One at a time, candidates from 12 crystals of space group P3m1 are calculated with PET-OMat-S in UPET, until one shows a bulk modulus of 85.51 GPa within 8.00 GPa.

Earlier calculations give the volume per atom of each candidate, as listed below.

```
candidate   volume per atom (Å³)
NbWC                      13.434
ScAgS2                    21.144
Al3Sb2As                  27.939
Ta2ReMoP4                 15.100
NaLiTaO2                  12.767
Mg3Zn2CdS6                22.616
Ge15Pb                    25.078
TiSi4C5                   11.058
Al3CuAg                   16.567
TiVCrN3                    9.023
Hg4Te2SeS                 32.858
Al6CoNi3                  13.768
```

In earlier results for crystals of space group P3m1, volume per atom and bulk modulus have mostly moved in opposite directions, a larger volume per atom going with a lower bulk modulus. This helps decide which candidate to try.

The search starts with TiVCrN3, whose bulk modulus comes out as 247.89 GPa. Too high, so Mg3Zn2CdS6 is tried next, with a larger volume per atom of 22.616 Å³. Its result is 57.83 GPa. A straight line through the last two results puts the target at a volume per atom of about 20.636 Å³. Among the crystals left, ScAgS2 comes nearest, at 21.144 Å³, and gives 68.27 GPa. By a linear estimate from the last two results, the target lies near a volume per atom of 18.713 Å³. The closest remaining candidate is Al3CuAg (16.567 Å³), which gives 88.14 GPa. This crystal is the one that was looked for, so the search ends after four runs.